Calculations with r2SCAN in VASP 6.6.1 are carried out at several settings of share of Zn replaced by Cd in order to determine where the lattice parameter a of ZnO (wurtzite) reaches 3.2538 Å, within 0.0200 Å. The set of admissible settings is restricted to 0, 33.3, 50, 83.3 and 100 %.

The search begins at 83.3 %, where the result is 3.5800 Å. The value exceeds the target, but one run alone does not indicate the direction of change. A second calculation at 100 % gives 3.6651 Å. A linear estimate based on the last two results places the target near 19 %. The run is made at the closest available setting, 33.3 %, and yields 3.3785 Å. From the last two points, a linear estimate puts the target at roughly 4 %. Using 0 %, the nearest available setting, the calculation gives 3.2433 Å. This is sufficiently close to 3.2538 Å, and the search concludes at this point.

The following table records every run described above, in the order of execution.

<table>
<tr><th>share replaced (%)</th><th>a (Å)</th></tr>
<tr><td>83.3</td><td>3.5800</td></tr>
<tr><td>100</td><td>3.6651</td></tr>
<tr><td>33.3</td><td>3.3785</td></tr>
<tr><td>0</td><td>3.2433</td></tr>
</table>